We set out to find which of 14 crystals of two elements has a maximum zone-centre phonon frequency without LO shift of 778 cm⁻¹, within 30 cm⁻¹, calculating the maximum zone-centre phonon frequency without LO shift with r2SCAN+D3(BJ) in the unnamed plane-wave code for one candidate at a time.

Earlier calculations have already given the mean nearest-neighbour distance for every candidate, and these values are collected in the following table.

```
candidate    structure  mean nearest-neighbour distance (Å)
AlP        zinc blende                               2.3629
SnO2          P4_2/mnm                               2.0528
C5Cl4           P2_1/c                               1.5358
WSe2               R3m                               2.5284
BN         zinc blende                               1.5594
SrO           P6_3/mmc                               2.4558
InTe               R3m                               2.8131
ZnSe            P4/nmm                               2.5004
CdP2            Pna2_1                               2.2882
SnS2             Fd-3m                               2.5685
Mg3P2            Pn-3m                               2.5790
Sb2S3             Pnma                               2.5029
GaS           P6_3/mmc                               2.3257
SnO2            rutile                               2.0528
```

Within crystals of two elements, earlier results show the mean nearest-neighbour distance and the maximum zone-centre phonon frequency without LO shift moving in opposite directions for the most part, with a larger mean nearest-neighbour distance mostly meaning a lower maximum zone-centre phonon frequency without LO shift, and this informed the order of the search.

1. A first calculation, for SnS2, yielded a maximum zone-centre phonon frequency without LO shift of 326 cm⁻¹.
2. With the value below the target, we moved to SnO2 (P4_2/mnm), whose mean nearest-neighbour distance of 2.0528 Å is smaller, and found 772 cm⁻¹.

That matches the target of 778 cm⁻¹, and the search was complete.